## Memo: formation energy requirement and candidate selection among crystals of space group I-4m2

Target: a formation energy of -1.31 eV/atom, within 0.10 eV/atom, among 12 crystals of space group I-4m2. Each candidate is calculated in turn with SevenNet-0 in SevenNet.

For each candidate, the volume per atom is already known from earlier calculations:

\begin{tabular}{lr}
\hline
candidate & volume per atom (Å³) \\
\hline
ZrVIrSi2 & 15.536 \\
La2Ga5In5Ni & 23.792 \\
Mg4CdS5 & 23.714 \\
NbAl2Ru & 15.524 \\
InAgAu2 & 19.002 \\
HfSiO4 & 11.639 \\
Hf2SiGeO8 & 11.428 \\
TiMoC & 12.788 \\
ZrVNiSi2 & 14.796 \\
Zn4CuO5 & 12.280 \\
Al3SbAs2 & 25.472 \\
TaAlSi2O8 & 9.957 \\
\hline
\end{tabular}

Within crystals of space group I-4m2, the volume per atom and the formation energy have tended to rise together: those with a larger volume per atom mostly have a higher formation energy. This informs the choice.

A first calculation for HfSiO4 returns -2.91 eV/atom.

That is too low, so a crystal with a larger volume per atom is next: InAgAu2, with a volume per atom of 19.002 Å³. It gives -0.14 eV/atom.

From the last two results, a linear estimate calls for a volume per atom of roughly 15.892 Å³. Next is ZrVIrSi2, with 15.536 Å³, returning -0.78 eV/atom.

Linear estimate from the last two results: a volume per atom of about 12.666 Å³. The closest candidate left is TiMoC, at 12.788 Å³, which yields -0.64 eV/atom.

Against expectation, TiMoC lands further from the target. Volume per atom alone does not decide the outcome, and the search goes on. With the result too high, the search moves to Zn4CuO5, whose volume per atom is 12.280 Å³, a smaller value. It yields -1.25 eV/atom.

Since this crystal fits, the search stops after five runs.